Using PBEsol in SIESTA, we calculate the density of 10 crystals that contain calcium one at a time until one reaches 3.4 g/cm³, within 0.1 g/cm³.

For each candidate, the table gives the known mean atomic mass.

| candidate | structure | mean atomic mass (u) |
|---|---|---|
| CaHgBi | half-Heusler | 149.88 |
| CaLiMg2 | P4/mmm | 23.91 |
| CaNi2P2 | I4/mmm | 43.88 |
| Ca2Si3Pb3 | P-4m2 | 98.25 |
| CaMoO4 | I4_1/a | 33.34 |
| CaNb2PbO6 | Amm2 | 52.91 |
| Ca3BiAs | Pm-3m | 80.83 |
| Ca2TaBiO6 | P4/mmm | 56.61 |
| Ca2CdH6 | I4/mmm | 22.07 |
| Ca3WO6 | R-3 | 40.01 |

The choice follows a trend seen in earlier results for crystals that contain calcium. Those with a higher mean atomic mass mostly have a higher density.

Our first choice, Ca2TaBiO6, yields 6.3 g/cm³. Too high. A lower mean atomic mass should help, so we try Ca2CdH6 (22.07 u) and get 3.4 g/cm³. That value matches the target, 3.4 g/cm³, and the search ends after two runs.